### Dependence of the band gap of GaAlAs2 (P-4m2) on the thickness of a film with (100) faces and search for a target value

Calculations with LDA, performed in SIESTA 5.4.2, are used to find the thickness of a film with (100) faces that brings the band gap of GaAlAs2 (P-4m2) to 0.94 eV within 0.03 eV. All calculations were performed on structures previously relaxed with PBE. Runs are possible at 6.1, 10.2, 14.3 and 18.3 Å only, and no other settings were considered.

Starting at 6.1 Å, the calculation yields 0.32 eV. A value that was too low was obtained at the extreme setting used first, so that only one side of the range was left to be searched. The calculation with 14.3 Å gave 0.83 eV. The previous step went in the right direction but not far enough. The next calculation is therefore performed further on, at 18.3 Å, and gives 0.93 eV. This is within the tolerance of the target, 0.94 eV, and the search was ended after three runs.